One at a time, 11 films that contain zinc are calculated with PBEsol in GPAW until one has an ionisation energy of 5.533 eV, within 0.100 eV.

From earlier calculations, the candidates have the following values of band gap.

```
candidate,crystal structure,film,band gap (eV)
Zn3Te2Se(11-20),P3m1,6.3 Å,1.60
MgZnCdO3(11-20),P3m1,6.6 Å,1.37
Zn2SO(010),Cm,5.2 Å,2.17
TiZnO3(11-20),R-3,7.6 Å,2.99
Sr2Zn2AsPF2(100),–,"8 Å, P at the surface",1.16
Zn2GeO4(110),I-42d,10.1 Å,1.73
K4ZnP2(11-20),R-3m,5.6 Å,0.60
ZnGeP2(110),I-42d,3.8 Å,1.28
ZnHgSeS(11-20),R3m,6.1 Å,1.32
MgZnTe2(110),–,"11 Å, Te at the surface",2.05
ZnCdSe2(010),Pmc2_1,14.4 Å,1.25
```

Among films that contain zinc, a larger band gap has mostly gone with a higher ionisation energy in earlier results. The search uses this as a guide, within films that contain zinc. Starting with Zn3Te2Se(11-20), the result is 5.364 eV. Too low. The next candidate should have a larger band gap, so MgZnTe2(110) (2.05 eV) is tried. It gives 5.499 eV. The crystal matches the target of 5.533 eV, so no further crystals need checking.